### Setting the density of VBiS4 (P2/m) by varying the biaxial strain in the (100) plane

The aim is the biaxial strain in the (100) plane at which VBiS4 (P2/m) has a density of 5.251 g/cm³, to within 0.009 g/cm³. Calculations use PBE+D3(BJ) in VASP. The choice is limited to 0, +1, +2 and +3 %, since calculations are possible at these settings and at no others.

At +2 %, the first calculation gives 5.193 g/cm³. It is known that stretching a crystal usually lowers its density. Because the current value is too low, the next run used +1 % and obtained 5.253 g/cm³. That result is within the tolerance, and the search stops after two runs.